## Setting the density of TiRu (CsCl type) by variation of biaxial strain in the (001) plane

A search was made for the biaxial strain in the (001) plane that brought the density of TiRu (CsCl type) to 8.745 g/cm³, within 0.010 g/cm³, using calculations with PBE in GPAW. The calculations were restricted to -2.4, -1.6, -0.8 and 0 %, and no other settings were available.

The search began at -0.8 %, where the result was 8.553 g/cm³. The current value was too low, and because stretching a crystal usually lowers its density, the search turned to the side this implied. At -2.4 % the result was 8.749 g/cm³. The value was within the tolerance, so the search concluded after two runs.